Which of these 13 crystals of space group I-42d has a refractive index at 589 nm with excitons of 2.44, to within 0.02? We find out by calculating candidates one after another with HSE06+BSE in VASP. All structures used here come from an earlier relaxation with r2SCAN. For reference, the known values of mean atomic mass are:

<table>
<tr><th>candidate</th><th>mean atomic mass (u)</th></tr>
<tr><td>SiS2</td><td>30.7</td></tr>
<tr><td>BeGeN2</td><td>27.4</td></tr>
<tr><td>LiGaSe2</td><td>58.7</td></tr>
<tr><td>AgBO2</td><td>37.7</td></tr>
<tr><td>MgGeN2</td><td>31.2</td></tr>
<tr><td>CuPN2</td><td>30.6</td></tr>
<tr><td>BeSiN2</td><td>16.3</td></tr>
<tr><td>GaAlN2</td><td>31.2</td></tr>
<tr><td>Mg2TeSe</td><td>63.8</td></tr>
<tr><td>Mg2SeS</td><td>39.9</td></tr>
<tr><td>NaAlS2</td><td>28.5</td></tr>
<tr><td>NaPN2</td><td>20.5</td></tr>
<tr><td>LiAlSe2</td><td>48.0</td></tr>
</table>

For crystals of space group I-42d, earlier results point to a trend: the mean atomic mass and the refractive index at 589 nm with excitons mostly rise together. So a higher mean atomic mass suggests a higher refractive index at 589 nm with excitons, and we pick accordingly. First up is NaPN2, with a refractive index at 589 nm with excitons of 2.01. Too low. Next is LiAlSe2, whose mean atomic mass is higher at 48.0 u, and it gives 2.42. That matches the target of 2.44, and the search ends with this crystal.